Finding a crystal with a chosen density among crystals that contain silver

We have 12 crystals that contain silver and want the one whose density is 5.506 g/cm³, give or take 0.300 g/cm³. Each candidate is calculated separately with LDA in SIESTA. Here are the candidates with their mean atomic mass, which is known beforehand.

```
candidate     structure  mean atomic mass (u)
InCoAgPd3          P3m1                   100
Mg2GaAgS4         I-42m                    44
Zn2AlAgSe2S2       Fmm2                    61
Sc2AlAg3O6         C2/m                    45
NbAg3             Fm-3m                   104
Li2Ag4Se3         P-3m1                    76
AgAu2Sn           P-6m2                   155
Al4NiAgIr2         Cmmm                    82
Y3InAg2           P-3m1                   100
Ag2AuSn            P3m1                   133
InAgS2             R-3m                    72
Ni4CuAgSn2       P4/mmm                    80
```

For crystals that contain silver, previous results suggest that the mean atomic mass and the density tend to rise together. So a candidate with a higher mean atomic mass is likely to have a higher density as well.

1. For InCoAgPd3, the first one tried, the density is 11.271 g/cm³.
2. We are above the target, so I chose Mg2GaAgS4, which has a lower mean atomic mass (44 u). The calculation gives 3.429 g/cm³.
3. A straight line through the last two results puts the target at a mean atomic mass of about 59 u. Of the remaining candidates, Zn2AlAgSe2S2 comes nearest (61 u), and it gives 4.757 g/cm³.
4. Fitting a straight line to the last two results gives a mean atomic mass of about 71 u. The remaining candidate closest to that is InAgS2 (72 u), and it comes out at 6.349 g/cm³.

Result after four runs: no crystal found. What we computed and the rule behind the search both point to a mean atomic mass between 61 u and 72 u for the crystal we are after. Every untried candidate falls outside that range. The closest was Zn2AlAgSe2S2, at 4.757 g/cm³.